### Dependence of the lattice parameter c of Mn3Sn (P6_3/mmc) on the pressure

Calculations with MACE-MPA-0, performed in MACE 0.3.16, are used to find the pressure at which Mn3Sn (P6_3/mmc) has a lattice parameter c of 4.247 Å, allowing a deviation of 0.004 Å. Calculations are available only at the settings 0, 2, 4 and 6 GPa.

A first calculation at 0 GPa gives a value of 4.279 Å. At this stage the value was too high. It is known that pressure usually shortens the lattice parameters. The search therefore turned to 2 GPa, and the result was 4.246 Å. Since this value is within the tolerance of the target value, no further runs are needed. An interpolation between the calculated points places the exact value of 4.247 Å at roughly 1.94 GPa.